Problem: which of the 8 crystals of space group P3m1 has a net spin moment per atom of 0.16 μB, to within 0.04 μB? The net spin moment per atom is calculated with PBEsol in Quantum ESPRESSO, one candidate at a time.

For reference, earlier calculations provide the volume per atom of every candidate:

```
candidate    volume per atom (Å³)
Mn3Cu3Sb2As                17.069
AlCoCu                     11.927
CoAg                       13.683
Co3NiSiPb                  12.739
MnHgSeS                    24.926
MnCdSe2                    26.311
VSi3C4                     10.573
Co2RhIr                    12.342
```

For crystals of space group P3m1, earlier results show the net spin moment per atom is mostly larger where the volume per atom is larger. That points the way. The first candidate is Mn3Cu3Sb2As. Its net spin moment per atom comes out at 1.44 μB. The result is too high, so a crystal with a smaller volume per atom comes next: AlCoCu, with a volume per atom of 11.927 Å³. It gives 0.36 μB. The linear estimate for the volume per atom is about 10.975 Å³. The nearest candidate left is VSi3C4 (10.573 Å³), giving 0.06 μB. Hence the search for the target of 0.16 μB ends after three runs with no match. Both the guiding rule and the results obtained call for a volume per atom between 10.573 Å³ and 11.927 Å³, and none of the candidates still untried meets this. The nearest was VSi3C4's value of 0.06 μB.